The question is which of 9 crystals that contain oxygen has a mean nearest-neighbour distance of 1.8975 Å, within 0.0100 Å. I calculated the mean nearest-neighbour distance one candidate at a time with SCAN in VASP. The table below gives the known mean atomic mass of each candidate.

| candidate | structure | mean atomic mass (u) |
|---|---|---|
| TiGeO3 | cubic perovskite | 33.70 |
| SiGeO4 | P-42_1m | 27.45 |
| KLaTi2O6 | Amm2 | 36.97 |
| BaTiO3 | Amm2 | 46.64 |
| Ba2TaBiO6 | C2/m | 76.06 |
| Li2SbAsO6 | R3 | 30.66 |
| Ba2ZrTiO6 | P4/mmm | 50.97 |
| Ba2HfTiO6 | Fm-3m | 59.70 |
| BaSrHf2O6 | Fm-3m | 67.79 |

In earlier results for crystals that contain oxygen, the ones with a higher mean atomic mass mostly had a larger mean nearest-neighbour distance, which is what I used here.

First I calculated TiGeO3 and got 2.0873 Å.

With the value too high, the next candidate is SiGeO4, with a lower mean atomic mass (27.45 u). It yields 1.7891 Å.

Fitting a straight line to the last two results, the target should be at a mean atomic mass of roughly 29.72 u. The closest remaining candidate is Li2SbAsO6 (30.66 u), which gives 1.8970 Å.

So this is the crystal I was looking for.